Searching crystals of space group R3m for a chosen shear modulus

The goal was to find, among 12 crystals of space group R3m, a crystal with a shear modulus of 26.7 GPa, give or take 1.0 GPa. Candidates were calculated one by one with PET-OMat-S in UPET. For each candidate, the mean nearest-neighbour distance was known from previous calculations. These values are collected in the following table.

```
candidate     mean nearest-neighbour distance (Å)
Hf2Nb2RuN5                                   2.20
AlGa6Sb3As4                                  2.54
Zn2Hg6Te6SeS                                 2.65
CoCuAg2                                      2.63
SrZrPI                                       2.84
Zn2TeSe                                      2.54
Rb4MoSeS3                                    2.81
Al3InSb3As                                   2.62
Ga5SbAs4                                     2.51
LiAuI2                                       2.80
Al2Ga2InSb5                                  2.71
AlGa6Sb4As3                                  2.56
```

This rule held for crystals of space group R3m in earlier results: those with a larger mean nearest-neighbour distance mostly had a lower shear modulus. It shaped the order of the search. Hf2Nb2RuN5 was calculated first. Its shear modulus came to 111.4 GPa. With the result too high, the next pick was Al2Ga2InSb5, whose mean nearest-neighbour distance was larger at 2.71 Å. It gave 24.8 GPa. A linear estimate from the last two results pointed to a mean nearest-neighbour distance of roughly 2.70 Å. The closest candidate left was Zn2Hg6Te6SeS (2.65 Å), which gave 14.1 GPa. With Zn2Hg6Te6SeS, the result drifted away from the target, showing that the mean nearest-neighbour distance was not the whole story. The search carried on. With the result too low, the next pick was AlGa6Sb3As4, whose mean nearest-neighbour distance was smaller at 2.54 Å. It gave 32.2 GPa. The last two points, on a straight line, placed the target at a mean nearest-neighbour distance of about 2.57 Å. Among those left, AlGa6Sb4As3 with 2.56 Å came closest. Its result was 30.2 GPa. The value was too high, pointing to a larger mean nearest-neighbour distance. The next candidate, Al3InSb3As with 2.62 Å, gave 26.8 GPa. The match was close enough to 26.7 GPa, and the search among the crystals ended with this one.